Solving for the biaxial strain in the (0001) plane at which Al2O3 (R-3c) reaches a target volume per atom

We seek the biaxial strain in the (0001) plane at which Al2O3 (R-3c) has a volume per atom of 8.24 Å³, within 0.01 Å³. The calculations use rigid-ion Morse in LAMMPS 22 Jul 2025. Only the following settings can be computed: -0.75, 0, +0.75 and +1.5 %.

We start at +1.5 %. The result is 8.51 Å³. The value so far is too high. We know that stretching a crystal usually gives it more volume. The next setting is therefore 0 %. It gives 8.34 Å³.

Draw a straight line through the last two points. It meets the target near −0.88 %. At −0.75 %, the closest setting, we get 8.25 Å³. The result is close enough to 8.24 Å³. No further run is needed.